Tuning the mean nearest-neighbour distance of NiAgAsCl (R3m) by pressure

The target is a mean nearest-neighbour distance of 2.340 Å for NiAgAsCl (R3m), with a tolerance of 0.004 Å. The setting varied is the pressure. Each run uses PBEsol in VASP. Only the settings 0, 5, 10 and 20 GPa were available for the runs.

We begin at 0 GPa. The result is 2.391 Å. The value obtained so far is too high. Since pressure usually brings the atoms closer together, the search moves to 10 GPa. This run gives 2.343 Å. The result falls within the tolerance. In total, the search took two runs.